This section describes a search for the strain along a shortest lattice vector under uniaxial stress that brings the band gap of Bi3SbTe6 (single layer) to 0.736 eV, within a tolerance of 0.005 eV. All runs used rev-vdW-DF2 in CP2K. The geometries entering these calculations come from a prior relaxation with r2SCAN. Runs could be performed only at 0, +0.5, +1 and +2 %.

At 0 %, the first calculation yields 0.827 eV. Because the first run was made at an extreme setting and its value came out too high, the search can move in one direction only. With +0.5 %, the result is 0.812 eV.

The last step helped but was not large enough. A run further on, at +1 %, gives 0.788 eV. The linear estimate based on the last two runs is about +2.08 %. At +2 %, the nearest setting available, the result is 0.734 eV. This value is close enough to the target of 0.736 eV, and no further runs are needed.